This section determines the biaxial strain in the (010) plane at which Ge3C (C2/m) has a mean nearest-neighbour distance of 1.9353 Å, within 0.0020 Å, using PBE in the unnamed code. Only the following settings are available for the runs: -2, -1, 0, +1 and +2 %.

With the first setting, 0 %, the value is 1.9465 Å. Because stretching a crystal usually moves its atoms apart, a value that is too high calls for a move toward -1 %. The run there gives 1.9365 Å. This lies within the tolerance, and the search ends here.